# A target volume per atom for B4As2PN (Pmm2): search over the pressure

For B4As2PN (Pmm2), a volume per atom of 13.8 Å³ is wanted, within 0.1 Å³. The pressure that gives it is found from PBE+D3(BJ) calculations in GPAW 26.7.0. Available settings: 0, 1.5, 3, 4.5 and 6 GPa. No other settings can be run.

The starting point is 0 GPa. There, 14.7 Å³ is found. The present value is too high. The side to search is set by a known relation: pressure lowers the volume per atom. Accordingly 3 GPa is used. It yields 13.4 Å³.

The target is placed at about 2.1 GPa by a straight line through the last two runs. The run at 1.5 GPa, the nearest setting, gives 14.0 Å³. Between 1.5 GPa and 3 GPa, no further settings are available. The target of 13.8 Å³ falls between their results, but neither is within the tolerance. The closer value, 14.0 Å³, is given by 1.5 GPa. By a straight line between the two results, the target would be reached at about 2.0 GPa.